For TaO2F (P4/mmm), which strain along [001] under uniaxial stress gives a mean nearest-neighbour distance of 1.938 Å, within 0.001 Å? We answer this with calculations in UPET, using PET-MAD-S 1.6. Calculations can be run only at the following settings: -3.6, -2.4, -1.2 and 0 %.

The search starts at 0 %. The result there is 1.955 Å. So far the result is too high. Given that stretching a crystal usually moves its atoms apart, the setting on the side indicated is −2.4 %, and it yields 1.944 Å. A straight line through the last two runs reaches the target at about −3.7 %. The nearest available setting is −3.6 %, which gives 1.938 Å. That is close enough to the target to count, and the search ends here.